Target for ZrTiSi2Ge2 (F222): a strain normal to the plane of −0.196 %, within 0.040 %. I change the biaxial strain in the (001) plane and calculate each setting with PBE in VASP. For this, I am restricted to runs at -1.5, -0.75, +0.75 and +1.5 %.

Run 1 at −1.5 %: 0.445 %. Result is too high. From physics, a crystal that is stretched in a plane usually gets thinner across it. Next I ran −0.75 %, and it gave 0.222 %. The linear estimate from the last two runs is about +0.66 %. I used +0.75 %, the closest setting, and got −0.219 %. This is within tolerance, so the search ends after three runs.